For MgAg (CsCl type), which pressure gives a density of 6.54 g/cm³ within 0.03 g/cm³? Calculations with PET-OMAD-S in UPET decide. Restriction: the setting is limited to 0, 2, 4, 6 and 8 GPa.

First run, at 0 GPa: 6.22 g/cm³. It is known that pressure raises the density. With the value too low, the search moves to 2 GPa, which gives 6.39 g/cm³.

A straight line through the last two runs reaches the target at about 3.8 GPa. The nearest available setting is 4 GPa, which gives 6.55 g/cm³. The result lies within the tolerance around the target 6.54 g/cm³. The search stops after three runs.